For Hf2CN4 (P-3m1), the biaxial strain in the (0001) plane is sought at which the minimum direct gap equals 3.718 eV, within 0.010 eV. Calculations with HSE06, carried out in VASP 6.6.1, provide the answer. The available settings are restricted to 0, +1, +2 and +3 %, and no intermediate values can be computed.

A first calculation at +3 % yields 3.527 eV. The next run uses +2 % and gives 3.613 eV. It was chosen because the first run, at a setting at one end of the range, had given a value that was too low, which left only settings on one side. Drawing a straight line through the two most recent results, one expects the target at roughly +0.8 %. At +1 %, the nearest setting to this, the value is 3.712 eV. This value lies within the tolerance, so no further runs are needed.